The objective was a band gap of 1.13 eV (tolerance 0.01 eV) for WMoTe4 (single layer), adjusted through the biaxial strain in its plane. Runs were done in GPAW 26.7.0 with PBEsol. Runs were possible only at 0, +0.8, +1.6 and +2.4 %.

A first calculation at 0 % returned 1.18 eV.

The initial setting was at one end of the range, and the result was too high. All remaining candidates lay on one side of it. The next run used +0.8 % and gave 1.12 eV.

That value lay within the tolerance, and the search was closed.